## Finding the biaxial strain in the (001) plane that gives ZrTiO4 (C2/m) a chosen density

For ZrTiO4 (C2/m), we searched for the biaxial strain in the (001) plane at which the density equals 4.46 g/cm³ to within 0.01 g/cm³, using rigid-ion Morse as implemented in LAMMPS. Runs could be performed only at -1.5, -1, -0.5 and 0 %.

Starting at -1 %, we obtain 4.43 g/cm³. Our value is too low. We know that stretching a crystal usually lowers its density, so the next setting to try is -1.5 %, and it yields 4.46 g/cm³. This value is close enough to the target of 4.46 g/cm³, and no further runs are needed.